This section describes how I searched for the biaxial strain in the (0001) plane at which the volume per atom of LaYAl2S6 (R32) equals 20.05 Å³ within 0.03 Å³, with calculations at the CHGNet 0.3.0 level in the chgnet package. Only -2.4, -1.2, 0, +1.2 and +2.4 % can be used as settings.

Starting at 0 %, I obtain 20.23 Å³. The value so far is too high. Since stretching a crystal usually gives it more volume, I moved to -1.2 %, which gave 20.13 Å³. A straight line through the last two runs reaches the target at about -2.2 %. The nearest available setting is -2.4 %, which gives 20.05 Å³. The value is within the tolerance, so the search was complete after three runs.